Finding the pressure at which ZnPt (P4/mmm) has the desired density

The aim is to find the pressure at which the density of ZnPt (P4/mmm) comes to 15.004 g/cm³, within 0.030 g/cm³. Calculations with optB88-vdW in CP2K are used for this. The runs are restricted to the settings 0, 2.5, 5 and 7.5 GPa. Intermediate values cannot be computed.

At 0 GPa, the first calculation yields 14.611 g/cm³. The value obtained is too low. Physically, pressure raises the density. The search accordingly proceeds to 2.5 GPa, with a result of 14.818 g/cm³. By a linear estimate from the last two runs, the target lies near 4.7 GPa. The closest available setting, 5 GPa, gives 15.014 g/cm³. Since this is within the tolerance, the search is closed, having taken three runs in total.